For PbTiO3 (cubic perovskite), we seek the pressure at which the minimum direct gap equals 1.527 eV within 0.004 eV, using PBEsol calculations in ABINIT. For reference, the available settings are 0, 2.5, 5, 7.5 and 10 GPa, and no others.

The search starts at 0 GPa, with a result of 1.607 eV. A value above the target at the outermost setting leaves settings on one side only. The next, 2.5 GPa, yields 1.588 eV.

The last two points define a straight line that meets the target at about 10.5 GPa. At 10 GPa, the closest available setting, the value is 1.526 eV. The result meets the target within the tolerance, which ends the search after three runs.